### Ge2Se3S (single layer): locating a target lattice parameter a as a function of share of Ge replaced by Hf

The share of Ge replaced by Hf at which the lattice parameter a of Ge2Se3S (single layer) reaches 7.22 Å, within 0.02 Å, is determined from PBE calculations performed with GPAW. The search was confined to the discrete settings 0, 25, 75 and 100 %.

A value of 7.44 Å results from the initial calculation at 75 %. Being too high, this value is followed by a second run at 100 %, which is needed to determine the direction of change and gives 7.47 Å. Since the previous step increased the deviation, a run on the opposite side, at 25 %, is performed and gives 7.23 Å. The tolerance is therefore satisfied, and the search was completed after three runs.